**Search among crystals of space group I-4 for a specified volume per atom**

The aim is to identify, among 8 crystals of space group I-4, one whose volume per atom equals 23.52 Å³ within 0.40 Å³. Each candidate is calculated separately in SevenNet using SevenNet-l3i5. The values of the mean atomic mass, known beforehand for all candidates, are given in the table below.

```
candidate   mean atomic mass (u)
LiLaZrHfO6                  51.2
MgBeGe2As4                  59.8
ZnAg2SnS4                   66.0
ZnGa2S4                     47.6
HfSiGeSnO8                  43.8
ZnAl2S4                     35.4
LiGa2CuSe4                  65.7
ZnIn2S4                     60.5
```

For crystals of space group I-4, previous results show a tendency for the volume per atom to be larger where the mean atomic mass is higher. This is used to guide the search.

1. Calculated first, LiLaZrHfO6 gives a volume per atom of 13.57 Å³.
2. Too low. The search turns to ZnAg2SnS4, whose mean atomic mass of 66.0 u is higher, and finds 23.68 Å³.

With this result inside the tolerance, the crystal sought has been found after two runs.